Search over biaxial strain in the (100) plane for the target band gap of MoTeSe (Cm)

This memo records a search for the biaxial strain in the (100) plane at which MoTeSe (Cm) has a band gap of 0.724 eV, within 0.005 eV, using LDA in CP2K. The accessible settings are limited to -1.5, -1, -0.5 and 0 %.

The search starts at -0.5 %, which gives 0.700 eV. Since the result falls short of the target and a single point gives no direction, a probe at -1.5 % follows. It returns 0.754 eV. The last two runs, joined by a straight line, give an estimate of about -0.94 %. The next run is at -1 %, the nearest setting available, and gives 0.725 eV. This satisfies the tolerance, so no further runs are needed. Total: three runs.